Screening crystals that contain cadmium for a target Young's modulus

This search identifies, among 11 crystals that contain cadmium, a crystal whose Young's modulus equals 46.49 GPa within 5.00 GPa, calculating one candidate at a time (SevenNet-l3i5, SevenNet 0.13.0).

Each candidate's formation energy, taken from earlier calculations, is listed in the table.

| candidate | formation energy (eV/atom) |
|---|---|
| Cd4Te2SeS (Amm2) | −0.531 |
| Li4Cd2SnPb (R-3m) | −0.306 |
| Ta2CdO6 (P4_2/mnm) | −2.463 |
| Sc2CdO4 (I-4) | −2.589 |
| Cd2SiSnP4 (I-4) | −0.182 |
| Sc2CdSnO6 (P-6m2) | −2.212 |
| Lu2CdSiO6 (R-3) | −2.744 |
| Ca2ZnCdO4 (P4/mmm) | −2.010 |
| MgZn2CdSe4 (P3m1) | −0.805 |
| Cd3SnS4 (Cmmm) | −0.475 |
| GdCdHgPt (F-43m) | −0.557 |

Among crystals that contain cadmium, a higher formation energy has mostly gone with a lower Young's modulus in earlier results, and this guides the search. First, Lu2CdSiO6 is calculated: 147.28 GPa. The value is too high. MgZn2CdSe4, with a higher formation energy (−0.805 eV/atom), gives 45.12 GPa. This crystal meets the target of 46.49 GPa, ending the search after two runs.